ReB2 (P6_3/mmc): finding the strain along [0001] under uniaxial stress that gives a target transverse strain

To find the strain along [0001] under uniaxial stress at which ReB2 (P6_3/mmc) has a transverse strain of 0.079 %, within 0.020 %, a series of PBE calculations was run in GPAW. Only the settings -1, -0.5, +0.5 and +1 % were available for the runs.

The first run, at +1 %, gives -0.151 %. At this point the result is too low. It is known that a crystal that is stretched in one direction usually shrinks across it. This points the search toward +0.5 %, where the value is -0.076 %. From the last two runs, a linear estimate puts the target at about -0.53 %. The closest setting available is -0.5 %, and there the result is 0.076 %. Since this falls within the tolerance, the search is finished.